Search among crystals of two elements for a target maximum zone-centre phonon frequency without LO shift

Target: a maximum zone-centre phonon frequency without LO shift of 263.48 cm⁻¹, within 10.00 cm⁻¹. Candidates: 12 crystals of two elements. Each is calculated in turn with PET-OMat-S in UPET 0.3.1. Known mean nearest-neighbour distance, taken from earlier calculations, per candidate:

```
candidate,mean nearest-neighbour distance (Å)
Sn3N4 (P31c),2.05
Cr5Fe (Cmmm),2.45
CoCu (P2/m),2.45
Fe4W (I4/m),2.45
Al6Co (Immm),2.65
Al7Ni (P-6m2),2.69
La3Sn (Cu3Au type),3.57
HfOs (CsCl type),2.82
CuRu (CsCl type),2.56
Mo3Si (Fm-3m),2.68
NiW3 (Fm-3m),2.69
MnRu3 (R-3m),2.62
```

For crystals of two elements, earlier results indicate that the maximum zone-centre phonon frequency without LO shift is mostly lower where the mean nearest-neighbour distance is larger. The search uses this to decide which candidate to try.

First candidate: NiW3, with 182.88 cm⁻¹.

Too low. Next is a crystal with a smaller mean nearest-neighbour distance, CuRu at 2.56 Å. Result: 254.17 cm⁻¹.

This is the crystal searched for. The search ends.